Selecting from crystals of four elements by minimum direct gap

Which of 13 crystals of four elements has a minimum direct gap of 7.36 eV, within 0.20 eV? The minimum direct gap is calculated with mBJ in VASP, one candidate at a time. All structures had first been relaxed, using PBEsol.

The candidates and their known mean atomic mass are as follows:

```
candidate           mean atomic mass (u)
Cu2ZnSnSe4 (I-42m)                  78.4
ZrHf2TiS8 (P-42m)                   62.7
SrCdS2O8 (Amm2)                     32.7
ZrHf2TiO8 (Pm)                      52.0
LiSiNO (Pca2_1)                     16.3
Al2GeSnO6 (R3)                      34.1
Sc5AlIn2N8 (P2)                     37.1
YSc2In2N5 (Imm2)                    47.8
HfSnPb2O6 (P4/m)                    80.8
ZnCdSi2O6 (R3)                      33.0
Sr2ZrHfO6 (Fm-3m)                   54.1
YScTa2O8 (P2)                       52.0
BaSrTi2O6 (P4/mmm)                  41.7
```

The choice is guided by earlier results for crystals of four elements: where the mean atomic mass is higher, values of minimum direct gap are mostly lower. The search starts with YSc2In2N5: 1.94 eV. That is too low, so a crystal with a lower mean atomic mass comes next: LiSiNO, with 16.3 u. It gives 7.41 eV. Being close enough to 7.36 eV, this crystal ends the search.